This section determines the biaxial strain in the (001) plane for which CrMoO6 (Amm2) has a minimum direct gap of 2.03 eV, with a tolerance of 0.01 eV. The calculations were done with Quantum ESPRESSO 7.5 at the PBEsol level. Only the settings 0, +1.2, +2.4 and +3.6 % can be run.

The search starts at 0 %, with a result of 2.06 eV.

Run 1 was made at an extreme setting. Its result exceeds the target, which leaves the settings on one side as the only candidates. +1.2 % follows and yields 2.04 eV. This is within the tolerance, and the search ends.